Using MACE-MPA-0 in MACE 0.3.16, we look for the share of Mo replaced by Ru at which the lattice parameter a of Mo (bcc) comes to 3.1060 Å, with a tolerance of 0.0040 Å. For this question, the available settings are 0, 25, 50, 75 and 100 %, and we cannot compute any values in between.

We begin with a run at 75 %, which gives 3.0937 Å. The value lies below the target. Since a single run does not tell us the direction, we try 50 % next and obtain 3.1063 Å. Since the value is within the tolerance, the search ends. If we interpolate between the runs, we find that exactly 3.1060 Å lies at about 50.6 %.